**Finding a crystal with a chosen electron affinity among films with (110) faces that contain chlorine**

Which of 15 films with (110) faces that contain chlorine has an electron affinity of 2.97 eV, within 0.10 eV? We calculate the electron affinity for one candidate at a time. Each run uses HSE06 in VASP. The atomic positions and cells had already been relaxed with PBEsol. The band gap of each candidate was calculated earlier. The next table gives these values.

```
candidate          crystal structure                     film  band gap (eV)
Mg3ClF5(110)                       –  10 Å, Cl at the surface           4.21
Cu5Cl3F2(110)                      –    9 Å, F at the surface           2.10
Cu2Ag3Cl5(110)                     –  10 Å, Cu at the surface           2.16
Cu5Br2Cl3(110)                     –   9 Å, Br at the surface           2.56
Cs2TiBr2Cl4(110)                Imm2                   18.0 Å           2.93
PbCl2(110)                  fluorite                   12.2 Å           4.26
Cs2WCl4F2(110)                     –    7 Å, F at the surface           0.83
Cu5I2Cl3(110)                      –    9 Å, I at the surface           2.02
NaLiCl2(110)                  P4/mmm                    8.1 Å           6.55
Cs2Ga2Br3Cl3(110)               Fmm2                    7.5 Å           3.66
AgCl(110)                          –  10 Å, Ag at the surface           2.39
Cs2WBr2Cl4(110)                    –   7 Å, Br at the surface           0.47
Cs2WI2Cl4(110)                     –    7 Å, I at the surface           0.32
CuCl(110)                zinc blende                    9.4 Å           2.71
CsCl(110)                  rock salt                    7.3 Å           5.10
```

The choice is guided by earlier results for films with (110) faces that contain chlorine. In those, the band gap and the electron affinity mostly move in opposite directions. A larger band gap therefore points to a smaller electron affinity.

We begin with Cs2TiBr2Cl4(110), which gives 3.96 eV.

The last result is too high. We therefore try Mg3ClF5(110), whose band gap of 4.21 eV is larger. This gives 3.16 eV.

By a straight line through the last two results, we need a band gap of about 4.51 eV. PbCl2(110) has 4.26 eV, the nearest value left. Its result is 2.98 eV.

The tolerance is met. We have found the crystal we were looking for.